Matching a wanted density among crystals of space group C2

We look for a crystal among 11 crystals of space group C2 with a density of 2.7 g/cm³, to within 0.3 g/cm³. Each run covers one candidate, with SevenNet-0 in SevenNet.

The mean atomic mass of each candidate is already known:

```json
[
  {"candidate": "V2ZnCdO7", "mean atomic mass (u)": 35.6},
  {"candidate": "Li2Ga2TeSe3", "mean atomic mass (u)": 64.7},
  {"candidate": "Zr2HfSi2PbO12", "mean atomic mass (u)": 45.3},
  {"candidate": "ZrSnO4", "mean atomic mass (u)": 45.7},
  {"candidate": "Al2GaP3O12", "mean atomic mass (u)": 22.7},
  {"candidate": "Zr2Hf2TiWN6", "mean atomic mass (u)": 71.3},
  {"candidate": "ZrTiN2", "mean atomic mass (u)": 41.8},
  {"candidate": "CoCu", "mean atomic mass (u)": 61.2},
  {"candidate": "TiGe2O6", "mean atomic mass (u)": 32.1},
  {"candidate": "Sr5Zr3Si8", "mean atomic mass (u)": 58.5},
  {"candidate": "ZrHf5S2", "mean atomic mass (u)": 131.0}
]
```

Earlier results for crystals of space group C2 show that those with a higher mean atomic mass mostly have a higher density. This guides the choice.

Starting with ZrTiN2, we obtain a density of 6.3 g/cm³. Since the value is too high, we pick Al2GaP3O12, whose mean atomic mass is lower at 22.7 u. The result is 2.7 g/cm³. That matches the target of 2.7 g/cm³, so this crystal is the one sought. The search ends after two runs.